Our task is to find, among 11 crystals that contain phosphorus, a crystal with a mean nearest-neighbour distance of 2.761 Å, within 0.030 Å. Each candidate is calculated in turn with r2SCAN, using the unnamed code. As a guide, the following table gives the known mean atomic mass of each candidate.

\begin{tabular}{lrr}
\hline
candidate & structure & mean atomic mass (u) \\
\hline
AlIn3P2N2 & Imm2 & 57.68 \\
BaSrCd4P4 & C2/m & 79.85 \\
Al4Ga2SbAs3P2 & P1 & 54.65 \\
In3BP3N & Amm2 & 57.77 \\
GaBP2 & Pmc2\_1 & 35.62 \\
Hf2Si2PI & P4mm & 95.17 \\
Zn2PN3 & Cmc2\_1 & 33.96 \\
Sn2AsP & P4/mmm & 85.83 \\
CrMoP2 & P-6m2 & 52.47 \\
Cs2InPBr6 & P4/mmm & 89.10 \\
AlInSbP & Pmm2 & 73.63 \\
\hline
\end{tabular}

Earlier results for crystals that contain phosphorus show that those with a higher mean atomic mass mostly have a larger mean nearest-neighbour distance, and this guides our choice among the candidates.

Beginning with Cs2InPBr6, we find a mean nearest-neighbour distance of 2.935 Å. This is too high, so a crystal with a lower mean atomic mass is chosen next: AlInSbP, with a mean atomic mass of 73.63 u. It gives 2.532 Å. A linear estimate from the last two results places the target near a mean atomic mass of 82.42 u. Among those left, BaSrCd4P4 comes closest with 79.85 u, and the calculation gives 2.755 Å. This crystal thus meets the target of 2.761 Å within the tolerance, and the search is complete after three runs.